## Searching films with (111) faces that contain aluminium for a crystal with the wanted work function

The task is to find, among 16 films with (111) faces that contain aluminium, one whose work function is 3.80 eV, within 0.02 eV. I calculate candidates one by one with PBEsol in GPAW.

From earlier calculations, the candidates have the following values of mean nearest-neighbour distance.

```json
[
  {"candidate": "AlNi3(111)", "crystal structure": "Cu3Au type", "film": "4.1 Å", "mean nearest-neighbour distance (Å)": 2.42},
  {"candidate": "Al3Co(111)", "crystal structure": "Cu3Au type", "film": "6.5 Å", "mean nearest-neighbour distance (Å)": 2.58},
  {"candidate": "Al3Cu(111)", "crystal structure": "Cu3Au type", "film": "9.0 Å", "mean nearest-neighbour distance (Å)": 2.67},
  {"candidate": "Al6InAg(111)", "crystal structure": "–", "film": "9 Å, In at the surface", "mean nearest-neighbour distance (Å)": 2.83},
  {"candidate": "Al6GaAg(111)", "crystal structure": "–", "film": "9 Å, Ga at the surface", "mean nearest-neighbour distance (Å)": 2.82},
  {"candidate": "Al2Pt(111)", "crystal structure": "antifluorite", "film": "13.6 Å", "mean nearest-neighbour distance (Å)": 2.52},
  {"candidate": "Sc3Al(111)", "crystal structure": "Cu3Au type", "film": "10.1 Å", "mean nearest-neighbour distance (Å)": 3.01},
  {"candidate": "Al2Au(111)", "crystal structure": "antifluorite", "film": "13.9 Å", "mean nearest-neighbour distance (Å)": 2.58},
  {"candidate": "Al6AgSn(111)", "crystal structure": "–", "film": "9 Å, Sn at the surface", "mean nearest-neighbour distance (Å)": 2.84},
  {"candidate": "Al3Ag(111)", "crystal structure": "–", "film": "9 Å, Ag at the surface", "mean nearest-neighbour distance (Å)": 2.82},
  {"candidate": "Li4Zn3Al(111)", "crystal structure": "–", "film": "14 Å, Al at the surface", "mean nearest-neighbour distance (Å)": 2.59},
  {"candidate": "Al2In4Au3(111)", "crystal structure": "–", "film": "11 Å, Al at the surface", "mean nearest-neighbour distance (Å)": 2.78},
  {"candidate": "TiAl3(111)", "crystal structure": "Cu3Au type", "film": "4.6 Å", "mean nearest-neighbour distance (Å)": 2.73},
  {"candidate": "Ti2Al3Pt3(111)", "crystal structure": "–", "film": "9 Å, Pt at the surface", "mean nearest-neighbour distance (Å)": 2.63},
  {"candidate": "Al2Ag3(111)", "crystal structure": "–", "film": "12 Å, Al at the surface", "mean nearest-neighbour distance (Å)": 2.82},
  {"candidate": "Al3Rh(111)", "crystal structure": "Cu3Au type", "film": "8.9 Å", "mean nearest-neighbour distance (Å)": 2.63}
]
```

The choice follows a trend from earlier results for films with (111) faces that contain aluminium: a larger mean nearest-neighbour distance mostly comes with a smaller work function.

Al3Ag(111) goes first, at 4.12 eV. Too high, so I move to a larger mean nearest-neighbour distance. Sc3Al(111) has 3.01 Å and comes out at 3.79 eV. This lies within the tolerance, so the search ends with this crystal after two runs.